# Selecting among films with (010) faces by their electron affinity

This page records a search among 12 films with (010) faces for an electron affinity of 4.422 eV (tolerance 0.080 eV). Each candidate was calculated individually with rev-vdW-DF2 as implemented in CP2K. The geometries were taken from an earlier relaxation performed with PBEsol. Earlier calculations provide the band gap for every candidate, as given in the following table.

```
candidate           crystal structure    film  band gap (eV)
PdSeS(010)                     Pca2_1   5.9 Å            0.8
GeSnTe2(010)                       Cm   8.6 Å            0.5
GeSnSb2Te3Se2(010)                 Cm   5.9 Å            0.8
ScInN2(010)                        Cm   8.9 Å            1.2
Y2Si2O7(010)                   P2_1/c  16.2 Å            4.1
AlGaIn3P5(010)                   Imm2   4.0 Å            1.6
ScAlN2(010)                        Cm  15.4 Å            1.9
Ge4SnTe5(010)                      Cm   4.2 Å            0.4
BaS2(010)                        C2/c   9.4 Å            1.7
Al2Ga3Sb4As(010)                   Cm   8.6 Å            0.7
Ge5C3(010)                         Cm   6.7 Å            0.2
Ga2SeS2(010)                       Cc   9.8 Å            1.4
```

For films with (010) faces, earlier results indicate that the electron affinity is mostly smaller where the band gap is larger. The choice of candidates follows this tendency.

1. For GeSnSb2Te3Se2(010), the first candidate, the calculated electron affinity is 3.809 eV.
2. To raise the result, a candidate with a smaller band gap is needed. Ge5C3(010), at 0.2 eV, gives 4.420 eV.

The result falls within the tolerance, so this crystal is the one that was looked for, and the search ends after two runs.